The question is at which biaxial strain in the (0001) plane the Fermi velocity of CuPt (R-3m) reaches 6.71 ×10⁵ m/s. A tolerance of 0.06 ×10⁵ m/s is allowed. Calculations with PBEsol in the unnamed plane-wave code answer it. We can run the calculation at 0, +1, +2 and +3 %, and at no other setting.

A run at 0 % comes first. It returns 7.47 ×10⁵ m/s.

An extreme setting was tried first. The value there is too high. Only one direction is left open. Setting +2 % is run next. It yields 6.73 ×10⁵ m/s. This is within tolerance. The answer is +2 %, where the value is 6.73 ×10⁵ m/s. The search used two runs.